The task is to find, among 10 crystals that contain tellurium, a crystal whose minimum direct gap lies within 0.05 eV of 0.76 eV. Candidates are calculated one after the other with PBE in GPAW. All structures used here had first been relaxed with r2SCAN.

The candidates are listed below together with their known mean atomic masses.

```
candidate	structure	mean atomic mass (u)
GeSnTe2	Cm	111.6
Mg2TeS	P4/mmm	52.1
ZnCdTeSe	R3m	96.1
Mg3TeSe2	P6_3mc	59.7
GeTe	R3m	100.1
Zn6Te4SeS	P3	84.5
SnPb2Te2Se	Imm2	144.5
Be3CdTe2S2	Cmm2	57.3
Ge2TeS	R-3m	76.2
Mg3CdTe2S2	Cmm2	63.1
```

Since earlier results for crystals that contain tellurium show that those with a higher mean atomic mass mostly have a smaller minimum direct gap, the mean atomic mass of each candidate offered a guide to where its minimum direct gap would lie.

The first result is that of ZnCdTeSe: 0.70 eV.

The result lies below the target. The next candidate therefore has a lower mean atomic mass: Zn6Te4SeS, at 84.5 u, which gives 0.78 eV.

The search ends here, as this crystal is the one that was looked for.